Our goal here is a density of states near the Fermi level of 0.319 states/eV per atom for CaPd2Si2 (Fmmm), within 0.010 states/eV per atom. We vary the share of Pd replaced by Au and calculate each setting with PBEsol in VASP 6.6.1. The settings we can actually compute are 0, 25, 50, 75 and 100 %, and that is the full list.

The first run, at 50 %, gives 0.416 states/eV per atom. That lands above the target. To see which way to go, we run a second time at 100 % and get 0.295 states/eV per atom. We now have the target between 50 % and 100 %, so the next run is at 75 %. It gives 0.349 states/eV per atom. Between 75 % and 100 % there is no other setting, and the target of 0.319 states/eV per atom lies between their results. Neither is within the tolerance, so we report the closer one, 100 %, with 0.295 states/eV per atom. Linear interpolation puts the target at about 89 %.